# Search for a specific basal-plane product of resistivity and mean free path among crystals that contain hafnium

The question is which of 14 crystals that contain hafnium has a basal-plane product of resistivity and mean free path of 8.866 ×10⁻¹⁶ Ω m², within 0.300 ×10⁻¹⁶ Ω m². The basal-plane product of resistivity and mean free path was calculated for one candidate at a time, with r2SCAN in the unnamed code.

Listed here is the volume per atom of each candidate, as obtained in earlier calculations.

```
candidate          volume per atom (Å³)
Hf2AlC (R-3m)                     16.52
HfCd3 (I4/mmm)                    20.98
HfTaCu2 (P-6m2)                   16.02
HfMoN (P3m1)                      13.69
Hf2AlN (R-3m)                     15.70
HfTa2C3 (I4/mmm)                  11.50
HfTaC (P3m1)                      14.90
Hf2TiC2N (P3m1)                   11.49
HfPdTe4 (P-3m1)                   29.79
Hf2TiCN2 (P-3m1)                  11.22
HfNbC2 (P-6m2)                    12.30
HfTaSi (P4/nmm)                   17.70
HfTaNbN3 (I4mm)                   11.09
HfPtRuSi2 (I-4m2)                 15.38
```

The choice of the next candidate is guided by earlier results for crystals that contain hafnium, in which a larger volume per atom mostly coincided with a larger basal-plane product of resistivity and mean free path.

The first candidate is HfTaSi, with a calculated basal-plane product of resistivity and mean free path of 13.558 ×10⁻¹⁶ Ω m². The value is too high. Moving to a smaller volume per atom, the next candidate was Hf2AlN, with 15.70 Å³, and it gave 16.370 ×10⁻¹⁶ Ω m². For Hf2AlN, the outcome departed from the target instead of approaching it, indicating that the volume per atom is only a rough guide. Since the result is above the target, I chose a crystal with a smaller volume per atom, namely HfMoN (13.69 Å³), which gave 14.124 ×10⁻¹⁶ Ω m². Since the result is above the target, I chose a crystal with a smaller volume per atom, namely HfTa2C3 (11.50 Å³), which gave 9.547 ×10⁻¹⁶ Ω m². A linear estimate from the last two points places the target near a volume per atom of 11.17 Å³. The closest remaining candidate is Hf2TiCN2, at 11.22 Å³, which yielded 9.071 ×10⁻¹⁶ Ω m². This crystal is accordingly the one that was being looked for, and no further candidates need to be examined.